Problem: find one of 12 films with (001) faces with a band gap of 1.519 eV, allowing 0.100 eV. Calculations use PBEsol in VASP, one candidate at a time.

Earlier calculations give the following values of mean nearest-neighbour distance for the candidates.

```
candidate        crystal structure                   film  mean nearest-neighbour distance (Å)
SiN2(001)                     Pa-3                 11.1 Å                               1.5950
TiO2(001)                   rutile                  7.4 Å                               1.8659
CoNiB2(001)                 P2_1/m                  5.3 Å                               1.8912
V4GaS8(001)                  F-43m                 14.3 Å                               2.2565
ZnO(001)                 rock salt                  6.4 Å                               2.1195
SnO2(001)                    Fd-3m                  6.7 Å                               2.0713
TiC(001)                 rock salt                  8.6 Å                               2.1046
Ti2GeO6(001)                    C2                  5.9 Å                               1.7014
Zr3Si3S4O8(001)                  –  8 Å, S at the surface                               1.8403
MgTi2O5(001)                  Cmcm                 15.0 Å                               1.8571
TiAl2(001)                I4_1/amd                  6.0 Å                               2.7219
CoCu2(001)                  I4/mmm                 16.5 Å                               2.4518
```

Among films with (001) faces, a larger mean nearest-neighbour distance mostly goes with a smaller band gap, according to earlier results. The search uses this rule. The first run concerns CoCu2(001) and gives 0.000 eV. The result falls short of the target. We therefore choose SnO2(001), whose mean nearest-neighbour distance is smaller (2.0713 Å), and obtain 1.217 eV. Drawing a straight line through the last two points gives a target mean nearest-neighbour distance of about 1.9769 Å. The candidate closest to this is CoNiB2(001), with 1.8912 Å. It yields 0.000 eV. The rule of thumb fails for CoNiB2(001): its result is further from the target. The mean nearest-neighbour distance does not account for everything, so the search goes on. To bring the value up to the target, we chose a crystal with a smaller mean nearest-neighbour distance, namely SiN2(001) at 1.5950 Å. The result is 3.292 eV. A straight line through the last two results puts the target at a mean nearest-neighbour distance of about 1.7545 Å. Of the remaining candidates, Ti2GeO6(001) comes nearest (1.7014 Å). It gives 3.376 eV. Contrary to the expected trend, Ti2GeO6(001) lies further from the target. The mean nearest-neighbour distance alone does not decide the outcome, and we proceed. To bring the result down, TiO2(001) was taken next, as its mean nearest-neighbour distance of 1.8659 Å is larger. It gave 1.540 eV. This crystal is the one sought, and the search ends.